**Finding the biaxial strain in the (100) plane that gives ZnCdO2 (P-4m2) the wanted volume per atom**

The task is to find out at which biaxial strain in the (100) plane the volume per atom of ZnCdO2 (P-4m2) equals 13.798 Å³, within 0.010 Å³, using calculations with r2SCAN in the unnamed plane-wave code. One practical point before we go on: calculations can be done only at -1, -0.5, 0, +0.5 and +1 %.

At 0 %, the first calculation gives 13.858 Å³.

Our result is too high, so we need to move the setting. We know that stretching a crystal usually gives it more volume. That points us to -1 %, which gives 13.742 Å³.

A straight line through the last two runs reaches the target at about -0.52 %. The nearest setting available is -0.5 %, and it gives 13.801 Å³.

That is close enough to the target of 13.798 Å³, so the search stops here after three runs.